## Selecting from crystals that contain lithium by band gap

Among 9 crystals that contain lithium, we look for one with a band gap of 1.5 eV, within 0.2 eV. Each candidate is calculated in turn, using r2SCAN+D3(BJ) in the unnamed code.

We already have the formation energy for each candidate from previous calculations:

```
candidate,structure,formation energy (eV/atom)
LiWO3,cubic perovskite,-2.207
LiTaO3,R-3,-2.913
LiCuS,P6_3/mmc,-0.848
KLiTa2O6,Fm-3m,-2.873
LiCuS,half-Heusler,-0.899
LiScO2,R-3m,-3.112
LiTi2Ag,P4mm,-0.001
LiTi4CuAg2,P4mm,-0.027
Li2VO2F,C2/m,-2.709
```

Among crystals that contain lithium, a higher formation energy has mostly gone together with a smaller band gap in earlier results, and we use this to choose. For the first candidate, LiTi2Ag, the calculation gives 0.0 eV. The result lies below the target. We therefore move to LiCuS (half-Heusler), with a lower formation energy of -0.899 eV/atom, and obtain 1.5 eV. So this crystal is the answer, matching 1.5 eV closely enough.